Finding the pressure that gives Si7SnC8 (Cm) the wanted lattice parameter b

Goal: the pressure that brings the lattice parameter b of Si7SnC8 (Cm) to 3.086 Å, within 0.002 Å. Each run is a calculation with PET-OMat-S+D3(BJ) in UPET 0.3.1. Runs are possible only at the following settings: 0, 3, 6 and 9 GPa.

Starting at 0 GPa, the calculation gives 3.130 Å. So far the result is too high. It is known that pressure usually shortens the lattice parameters. That points to 3 GPa as the next setting, and it gives 3.114 Å.

A straight line through the last two runs reaches the target at about 8.2 GPa. The nearest available setting is 9 GPa, which gives 3.087 Å. With this result inside the tolerance, the search is complete after three runs.